Task for MgCdSeS (P3m1): tune the pressure until the density hits 4.108 g/cm³, within 0.020 g/cm³. All runs use WC in Quantum ESPRESSO. The setup allows runs at 0, 1.5, 3 and 6 GPa and at no other settings.

First run at 0 GPa: 4.041 g/cm³. The value so far is too low. Since pressure raises the density, the next run moves to 3 GPa, which gives 4.247 g/cm³. A straight line through the last two runs reaches the target at about 1.0 GPa. The nearest available setting is 1.5 GPa, and it gives 4.149 g/cm³. Neither 0 GPa nor 1.5 GPa gives a result within the tolerance of the target value, although 4.108 g/cm³ lies between them and the two settings are neighbours. 1.5 GPa is closer, at 4.149 g/cm³. Drawing a straight line between the two results, the target falls at about 0.9 GPa.